Search over strain along [010] under uniaxial stress for a target minimum direct gap in Ge2SiN4 (Pm)

The objective was a minimum direct gap of 3.629 eV (tolerance 0.002 eV) for Ge2SiN4 (Pm), adjusted through the strain along [010] under uniaxial stress. Runs were done in CP2K 2026.2 with LDA. The available runs covered -2, -1, 0, +1 and +2 %, and nothing in between or beyond.

The starting point was 0 %. The result was 3.605 eV.

This was too low. With only one run, the direction was not yet known, so a second run was made at -1 %. It gave 3.630 eV. This satisfied the target value, 3.629 eV, within the tolerance. The search was stopped after two runs.